Using UPET 0.3.1 with PET-OMAD-S, we vary the strain along [100] under uniaxial stress for ZrHfTiN3 (Imm2) until its uniaxial stress comes to −2.65 GPa, within 0.50 GPa. Calculations can be done at -1.6, -0.8, +0.8 and +1.6 % only, which sets the resolution of the answer.

Starting from +0.8 %, the calculation returns 2.44 GPa.

The current result is too high, and more stretching needs more tensile stress. The search accordingly continues with −0.8 % and obtains −2.59 GPa. This is within the tolerance, so the search stops here.